A Fermi velocity to order: picking from crystals of space group P-3m1 that contain tellurium

The goal is a crystal with a Fermi velocity of 3.5 ×10⁵ m/s, within 0.1 ×10⁵ m/s, from a pool of 10 crystals of space group P-3m1 that contain tellurium. Calculations with PBEsol, run in GPAW 26.7.0, check the candidates one by one. The following table lists the known mean atomic mass of each candidate.

```
candidate  mean atomic mass (u)
CrCoTe2                   91.53
MnFeTe2                   91.50
MnZnTe2                   93.88
ZnFeTe2                   94.11
GaAuTe2                  130.47
FeNiTe2                   92.43
MnCdTe2                  105.64
CoNiTe2                   93.21
CrAgTe2                  103.77
CrPtTe2                  125.57
```

Among crystals of space group P-3m1 that contain tellurium, a higher mean atomic mass has mostly gone with a higher Fermi velocity in earlier results, and the search uses this to pick candidates. For CrCoTe2, the first candidate, the result is 2.9 ×10⁵ m/s. The result is too low. Aiming higher, we pick a candidate with a higher mean atomic mass, namely ZnFeTe2 with 94.11 u, and obtain 4.5 ×10⁵ m/s. A straight-line estimate from the last two runs calls for a mean atomic mass of around 92.50 u. Next comes FeNiTe2, the nearest remaining candidate at 92.43 u, which gives 3.0 ×10⁵ m/s. That is too low, so the next candidate should have a higher mean atomic mass: MnZnTe2, at 93.88 u. It gives 4.2 ×10⁵ m/s. The result lies above the target. We move to a crystal with a lower mean atomic mass, CoNiTe2 (93.21 u), and get 3.5 ×10⁵ m/s. That is close enough to the target to end the search, after five runs, with this crystal.